**Screening crystals of space group Fmmm for a target volume per atom**

Which of 11 crystals of space group Fmmm has a volume per atom of 9.19 Å³, within 2.00 Å³? We calculated the volume per atom with PBE in VASP, one candidate at a time.

The following table gives the known mean atomic mass of each candidate.

| candidate | mean atomic mass (u) |
|---|---|
| Pb | 207.20 |
| Cr | 52.00 |
| Zr | 91.22 |
| BaSr2O2 | 68.91 |
| BaCd3Se4 | 98.81 |
| Hf3Ta2O | 152.23 |
| Cd | 112.41 |
| ZrH5 | 16.04 |
| RbAs2 | 78.44 |
| TeF | 73.30 |
| Ba2Ho3Te | 149.51 |

Earlier results establish a tendency within crystals of space group Fmmm: those with a higher mean atomic mass mostly have a larger volume per atom. The candidates were chosen with this in mind.

The calculation for Ba2Ho3Te, taken first, gives 47.93 Å³.

As the result exceeds the target, we turned to a crystal with a lower mean atomic mass, namely ZrH5 (16.04 u), which yields 6.59 Å³.

As the result falls short of the target, we turned to a crystal with a higher mean atomic mass, namely Cr (52.00 u), which yields 12.03 Å³.

The search concluded without a match. On the basis of the results obtained and the rule that guided the selection, the desired crystal should have a mean atomic mass between 16.04 u and 52.00 u, but none of the untried candidates falls within this interval. The closest result was that of ZrH5, at 6.59 Å³.